Which of 13 films that contain silicon has a minimum direct gap of 1.191 eV, within 0.100 eV? The minimum direct gap is calculated with LDA in Quantum ESPRESSO 7.5, one candidate at a time.

Earlier calculations give the mean nearest-neighbour distance of each candidate:

```
candidate         crystal structure                     film  mean nearest-neighbour distance (Å)
Si4SeO7(110)                      –  12 Å, Se at the surface                                1.646
In2Si2O7(110)                  C2/m                   10.3 Å                                1.710
Si2Ge2SnC(11-20)               P3m1                    3.8 Å                                2.106
Si3N4(0001)                  P6_3/m                    5.8 Å                                1.652
Si4SO7(110)                       –   12 Å, S at the surface                                1.634
ZnSiAsP(11-20)                  R3m                    3.8 Å                                2.210
HfSiO4(110)                I4_1/amd                    6.9 Å                                1.709
SiGeO4(100)                  Pmn2_1                    6.9 Å                                1.748
Sc2TiSiO7(010)                   Cm                    8.6 Å                                1.758
SiSe2O6(010)                 P2_1/c                    6.5 Å                                1.753
MgSiO3(10-11)                   R-3                   11.7 Å                                1.769
TiSiO4(010)                    Cmmm                   15.6 Å                                1.803
SiO2(001)                  P4_12_12                    8.5 Å                                1.581
```

Earlier results for films that contain silicon suggest that a larger mean nearest-neighbour distance usually comes with a smaller minimum direct gap. The search uses this. Si2Ge2SnC(11-20) comes first. Its minimum direct gap is 0.820 eV. The result falls short of the target, so a crystal with a smaller mean nearest-neighbour distance follows. TiSiO4(010), with 1.803 Å, gives 0.841 eV. Too low. Next comes SiGeO4(100), with a smaller mean nearest-neighbour distance of 1.748 Å. Result: 1.239 eV. A match. Search finished after three runs.